Search over 14 crystals of space group R32 that contain gold for a density of 4.12 g/cm³, within 0.40 g/cm³. Method: PBE. Program: VASP 6.6.1. One candidate per run. Candidates and their known mean atomic mass:

<table>
<tr><th>candidate</th><th>mean atomic mass (u)</th></tr>
<tr><td>Au5Sb</td><td>184.44</td></tr>
<tr><td>Au3Pb2Sb3O8</td><td>93.66</td></tr>
<tr><td>Sr2Au3Sb3O8</td><td>78.71</td></tr>
<tr><td>CuAu5</td><td>174.73</td></tr>
<tr><td>Mg5Au</td><td>53.08</td></tr>
<tr><td>Ba2Au3Sb3O8</td><td>84.93</td></tr>
<tr><td>Co3Au3O8</td><td>63.98</td></tr>
<tr><td>Ag3Au2Bi</td><td>154.42</td></tr>
<tr><td>Ba2Au3Bi3O8</td><td>101.28</td></tr>
<tr><td>Au5Sn</td><td>183.93</td></tr>
<tr><td>Fe3Au3O8</td><td>63.32</td></tr>
<tr><td>Ba2Sc3Au3O8</td><td>70.53</td></tr>
<tr><td>Ca2Au3Sb3O8</td><td>72.77</td></tr>
<tr><td>Au5Bi</td><td>198.97</td></tr>
</table>

In earlier data on crystals of space group R32 that contain gold, candidates whose mean atomic mass is higher mostly also have a density that is higher. The next pick relies on this.

The search starts with CuAu5. The result is 16.94 g/cm³.

That is too high. So the next candidate has a lower mean atomic mass: Mg5Au, with 53.08 u. It gives 4.33 g/cm³.

That matches 4.12 g/cm³. Search done after two runs.